Among 12 crystals of three elements, we look for a longitudinal speed of sound of 4.27 km/s within 0.10 km/s, running PBEsol calculations in the unnamed code for one candidate at a time.

The table shows the volume per atom of every candidate, taken from earlier calculations.

| candidate | structure | volume per atom (Å³) |
|---|---|---|
| Ru4Te5Se3 | R3 | 19.996 |
| Ta2CS | R-3m | 13.470 |
| In3BN4 | P-43m | 12.392 |
| HfV2C3 | P-3m1 | 9.858 |
| Al3InS6 | R3 | 18.198 |
| Al6Cu3Ir | P3m1 | 14.851 |
| AlGaAu | half-Heusler | 18.203 |
| Lu4S5O | C2 | 21.066 |
| Al2W5Mo | P-4m2 | 15.145 |
| Cu2SiTe3 | Imm2 | 25.402 |
| TiCuMo | P4/nmm | 14.186 |
| AlRe2B2 | Cmmm | 10.518 |

For crystals of three elements, earlier results show that the longitudinal speed of sound mostly falls as the volume per atom rises, with a larger volume per atom giving a lower longitudinal speed of sound. This steers the search. For Ta2CS, the first candidate, we get 5.40 km/s. To bring the value down, we take Al3InS6, a crystal with a larger volume per atom of 18.198 Å³. The result is 6.65 km/s. For Al3InS6, the value moves the wrong way despite its volume per atom. So volume per atom is not the only factor, and the search continues. To bring the value down, we take Lu4S5O, a crystal with a larger volume per atom of 21.066 Å³. The result is 4.28 km/s. The result identifies this crystal as the one sought, which completes the search.